Runs with PET-MAD-S 1.6 in UPET are used to find the biaxial strain in the (001) plane at which TaNbSb2O10 (Pm) reaches a volume per atom of 13.292 Å³. A deviation of up to 0.040 Å³ is accepted. The runs are limited to -2.4, -1.2, 0, +1.2 and +2.4 %.

At 0 %, the first run yields 13.723 Å³.

So far the result is too high. Since stretching a crystal usually gives it more volume, the next run uses −2.4 %. The result is 13.305 Å³.

This is within the tolerance of the target, 13.292 Å³. The search ends here, after two runs.